Let's find, for Mg3Sb2 (P-3m1), the share of Sb replaced by As at which the density is 3.54 g/cm³, allowing 0.03 g/cm³ either way. The calculations are done with PBE in VASP. Here the choice is fixed in advance: a run is possible at 0, 25, 50, 75 and 100 % and at no other setting.

We start at 25 % and get 3.83 g/cm³. Since the value is above the target and one run doesn't show the direction, we add a second run at 50 %, which gives 3.70 g/cm³. Drawing a straight line through these two points, the target falls at roughly 81 %. We go to 75 %, the closest setting we can use, and get 3.56 g/cm³. So we are within the tolerance of the target and can stop here.